The minimum direct gap of AlGaSeS (P3m1) is to reach 1.98 eV within 0.04 eV. The biaxial strain in the (0001) plane needed is found by calculations with PBE+D3(BJ) in VASP. Calculations can be run at -1.2, 0, +1.2 and +2.4 % and at no other settings.

Starting at 0 %, the result is 1.68 eV. The result is too low, but a single run does not give the direction. At +1.2 %: 1.40 eV. A straight line through the last two runs reaches the target at about -1.3 %. The nearest available setting, -1.2 %, gives 1.97 eV. The search is complete after three runs, as this result lies within tolerance.